### How the biaxial strain in the (11-20) plane is chosen to give LaYO3 (P3m1) a wanted density

Here it is shown how the biaxial strain in the (11-20) plane can be found at which the density of LaYO3 (P3m1) equals 6.155 g/cm³ to within 0.010 g/cm³. Each run is a calculation with PBE in VASP. Runs are restricted to a fixed set of settings, namely -3.6, -2.4, -1.2 and 0 %.

At 0 %, the first run gives 6.018 g/cm³. So far the result is too low. It is known that stretching a crystal usually lowers its density. Accordingly, -2.4 % is tried next, and 6.162 g/cm³ is obtained. The target is therefore met within the tolerance, and the search ends here after two runs. If the runs are interpolated, exactly 6.155 g/cm³ would be reached at about -2.28 %.